### Search over biaxial strain in the (0001) plane for a target mean nearest-neighbour distance of CdSnO3 (R32)

Calculations with PBEsol in the unnamed plane-wave code are used to find the biaxial strain in the (0001) plane at which the mean nearest-neighbour distance of CdSnO3 (R32) comes to 2.122 Å, within 0.002 Å. Calculations can be carried out only at the following settings: -3, -1.5, 0, +1.5 and +3 %.

A first run was made at 0 %, giving 2.110 Å. The result so far is too low. Given that stretching a crystal usually moves its atoms apart, the appropriate next setting is +3 %, and the value obtained with it is 2.134 Å.

A linear estimate from the last two runs places the target near +1.5 %. The closest available setting is +1.5 %, where 2.122 Å was obtained. As the target is reached within the tolerance, the search is stopped. Three runs were made in all.

For reference, the runs are tabulated below in the sequence in which they were performed.

| strain (%) | mean nearest-neighbour distance (Å) |
|---|---|
| 0 | 2.110 |
| 3 | 2.134 |
| 1.5 | 2.122 |